The aim is to find, among 10 films with (110) faces, a crystal whose minimum direct gap is within 0.10 eV of 1.71 eV. Each candidate is calculated in turn with PBEsol in the unnamed plane-wave code. The mean nearest-neighbour distance of each candidate, known from earlier calculations, is listed below.

| candidate | crystal structure | film | mean nearest-neighbour distance (Å) |
|---|---|---|---|
| SnPbO3(110) | Cmcm | 12.4 Å | 2.1045 |
| Mg2C(110) | antifluorite | 11.5 Å | 2.2921 |
| SiS2(110) | I-42d | 7.8 Å | 2.0698 |
| Cs2PtBr4F2(110) | – | 8 Å, F at the surface | 2.4674 |
| ZrO2(110) | P2_1/c | 10.9 Å | 2.0380 |
| Sc2Si2O7(110) | C2/m | 10.1 Å | 1.7093 |
| Be5Sn5Sb4P6(110) | – | 10 Å, Sb at the surface | 2.2781 |
| SnPb4Se5(110) | I4/mmm | 6.1 Å | 2.7665 |
| MgF2(110) | rutile | 13.1 Å | 1.9571 |
| CdTe(110) | zinc blende | 11.5 Å | 2.7737 |

Since earlier results for films with (110) faces show that a larger mean nearest-neighbour distance mostly goes with a smaller minimum direct gap, the choice follows this trend.

1. First, Be5Sn5Sb4P6(110) is calculated, giving 0.59 eV.
2. A smaller mean nearest-neighbour distance should raise the result, so SiS2(110) (2.0698 Å) is calculated next, giving 2.31 eV.
3. The straight line through the last two results reaches the target near a mean nearest-neighbour distance of 2.1425 Å. The nearest candidate left is SnPbO3(110) (2.1045 Å), with 1.70 eV.

It is thus the crystal sought, identified after three runs.